Crystals that contain titanium: locating a target density of states near the Fermi level

This entry seeks, among 10 crystals that contain titanium, one with a density of states near the Fermi level of 0.453 states/eV per atom, within 0.030 states/eV per atom. The density of states near the Fermi level is calculated for one candidate at a time with PBE in VASP 6.6.1.

Earlier calculations give the volume per atom of each candidate, as listed below.

| candidate | volume per atom (Å³) |
|---|---|
| Ti2N (I4_1/amd) | 12.727 |
| HfTiBN (R3m) | 11.691 |
| TiTa2W3 (P2/m) | 16.777 |
| Ti4CN3 (C2/m) | 9.732 |
| TiTa3C4 (C2/m) | 10.991 |
| TiCoCu2 (Pmmm) | 12.509 |
| TiMo7 (Im-3m) | 15.723 |
| ZrTi2MoC4 (C2/m) | 10.886 |
| TiZn2Pd (Heusler) | 14.784 |
| TiMo (Imma) | 16.081 |

Earlier results for crystals that contain titanium show that those with a larger volume per atom mostly have a higher density of states near the Fermi level. This guides the choice among the candidates. The search opens with TiMo, whose density of states near the Fermi level comes out as 1.253 states/eV per atom. Since the result exceeds the target, Ti4CN3 follows, its volume per atom being smaller at 9.732 Å³. The result is 0.382 states/eV per atom. A straight line through the last two results puts the target at a volume per atom of about 10.250 Å³. Of the remaining candidates, ZrTi2MoC4 comes nearest (10.886 Å³) and gives 0.348 states/eV per atom. With ZrTi2MoC4, the result moves the wrong way, which shows that volume per atom alone does not decide the outcome. With the result too low, HfTiBN is chosen for its larger volume per atom of 11.691 Å³. It returns 0.223 states/eV per atom. The rule of thumb fails for HfTiBN, whose result moved away from the target. The search continues with this in mind, as volume per atom is not all that matters. With the result too low, Ti2N is chosen for its larger volume per atom of 12.727 Å³. It returns 0.442 states/eV per atom. This is the crystal the search was looking for, found after five runs.